Locating a desired elastic constant C11 among crystals of two elements

To find which of 12 crystals of two elements has an elastic constant C11 of 180.0 GPa within 10.0 GPa, I calculated the candidates one by one using UPET at the PET-MAD-S 1.6 level. The volume per atom of each candidate is known from earlier calculations and is listed in the following table.

| candidate | structure | volume per atom (Å³) |
|---|---|---|
| SiO2 | Fd-3m | 16.9 |
| Ga2O3 | R-3c | 9.7 |
| AgTe | zinc blende | 30.6 |
| YTe | rock salt | 29.1 |
| Zn2Pt | antifluorite | 17.4 |
| NbSi2 | P6_222 | 14.5 |
| Li7Mg | Im-3m | 21.1 |
| V2Se5 | I4/mmm | 34.0 |
| CuBr | zinc blende | 22.5 |
| TaN | wurtzite | 12.9 |
| Nb2W3 | I4/mmm | 16.8 |
| AuPt | WC type | 16.5 |

Earlier results for crystals of two elements show that those with a larger volume per atom mostly have a lower elastic constant C11, and I used this to guide the choice.

I began with TaN, which gave 352.8 GPa. With the result too high, a larger volume per atom was called for, and CuBr (22.5 Å³) came next, giving 60.2 GPa. From the last two results, a linear estimate pointed to a volume per atom of about 18.6 Å³. Among the remaining candidates, Zn2Pt was closest, with 17.4 Å³, and its result was 127.2 GPa. I estimated the required volume per atom at about 13.4 Å³ with a straight line through the last two points. NbSi2, at 14.5 Å³, was the closest match left and gave 340.7 GPa. A straight line through the last two results put the target at a volume per atom of about 16.7 Å³. Of the remaining candidates, Nb2W3 came nearest (16.8 Å³) and gave 300.3 GPa. As the result was above the target, the next candidate needed a larger volume per atom. SiO2, with 16.9 Å³, gave 186.2 GPa. This crystal is the one that was sought, and the search ended after six runs.